Target: a maximum zone-centre phonon frequency without LO shift of 352.14 cm⁻¹ (within 2.00 cm⁻¹) for GaS (R-3m). The biaxial strain in the (0001) plane is varied and each setting is calculated with PBE+D3(BJ) in GPAW 26.7.0. The answer is limited to the computed settings, which are -2.4, -1.2, 0, +1.2 and +2.4 %.

A first calculation at 0 % yields 368.06 cm⁻¹.
Too high so far. A second run at −2.4 % fixes the direction and gives 384.48 cm⁻¹.
Drawing a straight line through the last two runs puts the target near +2.3 %. The closest available setting is +2.4 %, which gives 351.45 cm⁻¹.
With this run the target of 352.14 cm⁻¹ is reached within the tolerance, after three runs in all.